## Bulk modulus among crystals that contain aluminium

In this part we want to find which of 16 crystals that contain aluminium has a bulk modulus of 151.9 GPa, within 6.0 GPa. The bulk modulus is calculated for one candidate at a time with PET-OMat-S in UPET 0.3.1.

The table below lists the formation energy of each candidate, taken from earlier calculations.

```
candidate             formation energy (eV/atom)
Al3NiCu3 (Cm)                             −0.301
Al3Mo3Si2Ge (C2)                          −0.351
Al2GaIn5Sb2P6 (Fmm2)                      −0.259
Ta5Al2C3 (R-3m)                           −0.582
Al6Pt6W (Cm)                              −0.635
Sc4AlN5 (C2/m)                            −1.767
Al2Ga2Sb3As (Cm)                          −0.201
Al3In3Co2CuAu (Pm)                        −0.147
TiAlCoAg (Pmmm)                           −0.128
TaCrAlC (P6_3mc)                          −0.325
Al7Sb4P3 (Imm2)                           −0.292
CaAlIn (Imma)                             −0.327
Al2In3Sb4N (R3m)                           0.091
YScAlN3 (Cm)                              −1.503
AlGaCu2Rh2Ru2 (P4mm)                      −0.189
ScAl3Ga4N8 (Pm)                           −0.980
```

To pick candidates, we used a trend from earlier results for crystals that contain aluminium. There, a higher formation energy mostly comes with a lower bulk modulus.

1. For Al3In3Co2CuAu, our first candidate, we get a bulk modulus of 95.5 GPa.
2. This is lower than we want, so we went to Al6Pt6W, whose formation energy of −0.635 eV/atom is lower. We get 144.6 GPa.
3. This is too low, so next we tried a crystal with a lower formation energy: ScAl3Ga4N8, whose formation energy is −0.980 eV/atom. It gives 169.0 GPa.

We made three runs in total and did not find the crystal we were after. From what we have seen so far, and following the rule that guided the search, its formation energy should be somewhere between −0.980 eV/atom and −0.635 eV/atom. Unfortunately, no candidate we have not tried yet lies between those two values. The best we managed was 144.6 GPa, for Al6Pt6W.